Finding the thickness of a film with (010) faces that gives MgZn3SeS3 (Cm) the wanted electron affinity

The goal is an electron affinity of 3.237 eV for MgZn3SeS3 (Cm), within 0.010 eV. We vary the thickness of a film with (010) faces and calculate each setting with PBE+D3 in SIESTA 5.4.2. The crystal structures used here are relaxed beforehand with PBEsol. We can run the calculations only at 3.9, 5.8, 7.8 and 9.7 Å.

We begin with 7.8 Å, which gives 3.205 eV. The result falls short, and a single run does not tell us which way to move. A run at 5.8 Å gives 3.053 eV. We move away from the target, so the next run goes the other way, to 9.7 Å, and yields 3.236 eV. That is close enough to the target of 3.237 eV, and the search ends.

The table below lists every run described above, in the order we made them.

| thickness (Å) | electron affinity (eV) |
|---|---|
| 7.8 | 3.205 |
| 5.8 | 3.053 |
| 9.7 | 3.236 |